**AlGa2InSb4 (Cm): finding the pressure that gives the wanted mean nearest-neighbour distance**

Target: a mean nearest-neighbour distance of 2.5946 Å for AlGa2InSb4 (Cm), within 0.0040 Å. To get there, the pressure is changed and each run is calculated in SIESTA with LDA. Runs can be done only at 0, 1.5, 3, 4.5 and 6 GPa.

The first setting tried is 0 GPa, which gives 2.6568 Å. So far the value is too high. Known from physics: pressure usually brings the atoms closer together. Next run uses 1.5 GPa and gives 2.6329 Å. Drawing a straight line through the two latest results points to roughly 3.9 GPa. At 4.5 GPa, the nearest setting, the value is 2.5940 Å. That is within the tolerance of the target, so the search stops here.